Using WC in GPAW, we search for the pressure at which the band gap of BaSrZr2O6 (P4/mmm) lies within 0.005 eV of 3.217 eV. We start from structures that had already been relaxed with PBE. Only the settings 0, 2, 4, 6 and 8 GPa are open to calculation, so the search proceeds over this list alone.

A first calculation at 2 GPa yields 3.171 eV.

The result falls short of the target. To learn which way to go, we add a run at 0 GPa, which yields 3.144 eV.

If the last two results are joined by a straight line, the target falls at about 5.4 GPa. We calculate at 6 GPa, the available setting nearest to it, and get 3.219 eV.

The result lies within the tolerance, and the search for 3.217 eV is complete after three runs.